# Finding the strain along [001] under uniaxial stress that gives BaSrZr2O6 (Amm2) the wanted uniaxial stress

For BaSrZr2O6 (Amm2), we search for the strain along [001] under uniaxial stress that gives a uniaxial stress of 2.046 GPa within 0.500 GPa, calculating each setting with PBEsol in the unnamed code. Keep in mind that calculations are available only at -2.4, -1.2, +1.2 and +2.4 %, so the answer has to be one of these settings.

Starting at +2.4 %, we find 4.430 GPa. So far the result is too high. Recall that more stretching needs more tensile stress. Following that, we try +1.2 % next and obtain 2.271 GPa. At +1.2 % we obtain 2.271 GPa, which is close enough to 2.046 GPa. The search took two runs.